Which of 15 crystals that contain lanthanum has a bulk modulus of 91.4 GPa, within 5.0 GPa? I calculate the bulk modulus with SevenNet-0 in SevenNet 0.13.0, one candidate at a time.

The table gives the volume per atom of each candidate, taken from earlier calculations.

```
candidate	structure	volume per atom (Å³)
LaYTe2O2	Aea2	22.5
LaScO3	cubic perovskite	13.6
LaGdCu2O4	C2/m	17.3
LaLuY2O6	P3m1	14.2
NaLaHf2O6	P4/mmm	13.9
LaAuSi	I4_1md	23.5
LaScAlBiO6	R3	13.4
KLaSn2O6	P4/mmm	13.8
LaAlO3	R-3c	11.1
LaMnAs	P4/nmm	20.9
La2YAlO6	C2/m	13.4
La2ScTiO6	P4/mmm	12.9
LaZrFe4Si4	C2/m	14.9
La3LuO6	R-3	17.3
LaIn	CsCl type	31.0
```

For crystals that contain lanthanum, earlier results link a larger volume per atom to a lower value of bulk modulus in most cases. I pick candidates with this in mind.

I start with LaIn, which gives 45.0 GPa. The result is below the target. Next is LaAuSi, with a smaller volume per atom of 23.5 Å³, which gives 89.2 GPa. This is the crystal I was looking for, so the search ends here.